# Looking for the right band gap among crystals that contain bismuth

We are looking for a crystal with a band gap of 3.9 eV, within 0.1 eV, among 12 crystals that contain bismuth. The band gap of each candidate is calculated with G0W0@PBE in VASP, one by one. The crystal structures were relaxed beforehand with PBEsol, a different method from the one used for these values.

The mean atomic mass of every candidate is already known:

| candidate | mean atomic mass (u) |
|---|---|
| NaBiTeSe (P3m1) | 109.6 |
| NaLi5Bi2 (P3m1) | 59.5 |
| B3BiAs2 (P3m1) | 65.2 |
| BiVO4 (I4_1/a) | 54.0 |
| BiAsO4 (I4_1/a) | 58.0 |
| ScNiBi (half-Heusler) | 104.2 |
| RbBiS2 (R-3m) | 89.6 |
| Sr3BiN (Pm-3m) | 97.2 |
| ZrCoBi (half-Heusler) | 119.7 |
| Sc3BiO6 (R3) | 44.0 |
| LiHfTiBiO6 (R3) | 53.8 |
| TiCoBi (half-Heusler) | 105.3 |

Past results for crystals that contain bismuth point the way, since a higher mean atomic mass in these crystals has mostly come with a smaller band gap.

The search begins with NaBiTeSe, giving 1.2 eV. The value lies below the target. A crystal with a lower mean atomic mass should help, so NaLi5Bi2 (59.5 u) is next, giving 1.0 eV. Contrary to the rule of thumb, NaLi5Bi2 takes us further from the target. The mean atomic mass is clearly not the whole story, but the search continues. Since the value falls short, we look for a lower mean atomic mass and choose Sc3BiO6, with 44.0 u. Its result is 4.1 eV. A linear estimate from the last two results points to a mean atomic mass near 45.0 u. Of those still untested, LiHfTiBiO6 is closest at 53.8 u, and it comes out at 4.0 eV. With this result, the search is over: this is the crystal we wanted, found after four runs.